### Finding the pressure at which Sr2TaBiO6 (P4/mmm) has a desired volume per atom

The aim was to find the pressure at which Sr2TaBiO6 (P4/mmm) attained a volume per atom of 14.975 Å³ within 0.060 Å³. Calculations were performed with PBE in VASP 6.6.1. Only the settings 0, 3, 6 and 12 GPa were available for the calculations.

At 0 GPa, the initial run resulted in 15.660 Å³.

Because pressure lowers the volume per atom and the last result was too high, the search proceeded to 3 GPa. This run gave 15.269 Å³.

A straight line through the last two runs reached the target at about 5.3 GPa. The nearest available setting, 6 GPa, gave 14.947 Å³.

This value fell within the tolerance, so the search was concluded after three runs.